Candidates are calculated one after another until one has an effective hole mass of 0.817 mₑ, within 0.060 mₑ. The pool holds 11 crystals of space group P3m1. The method is PBE in CP2K. These calculations start from structures relaxed with r2SCAN. Earlier calculations provide the minimum direct gap for all candidates. The table gives them.

<table>
<tr><th>candidate</th><th>minimum direct gap (eV)</th></tr>
<tr><td>Sc2InBN4</td><td>1.1</td></tr>
<tr><td>Si2GeSnO8</td><td>3.0</td></tr>
<tr><td>Zn2Cd4Se3S3</td><td>0.7</td></tr>
<tr><td>GaInBN3</td><td>1.0</td></tr>
<tr><td>Mg2Cd4Se3S3</td><td>1.1</td></tr>
<tr><td>HfSi5C6</td><td>1.3</td></tr>
<tr><td>AlBP2</td><td>0.9</td></tr>
<tr><td>GaB2PN2</td><td>0.8</td></tr>
<tr><td>ZrSi2GeO8</td><td>4.1</td></tr>
<tr><td>ZrHfTiO6</td><td>2.1</td></tr>
<tr><td>SiGeSn4O8</td><td>1.5</td></tr>
</table>

Earlier results for crystals of space group P3m1 show a trend. Those with a larger minimum direct gap mostly have a larger effective hole mass. This guides the choice of candidate.

First, Si2GeSnO8 is calculated. It gives 2.099 mₑ. This is above the target. The next candidate should have a smaller minimum direct gap. The choice is Zn2Cd4Se3S3 (0.7 eV), which gives 0.290 mₑ. The linear estimate from the last two results is a minimum direct gap of roughly 1.4 eV. HfSi5C6, with 1.3 eV, is the closest of those left, and its result is 0.794 mₑ. The candidate HfSi5C6 meets the target with 0.794 mₑ. The search took three runs.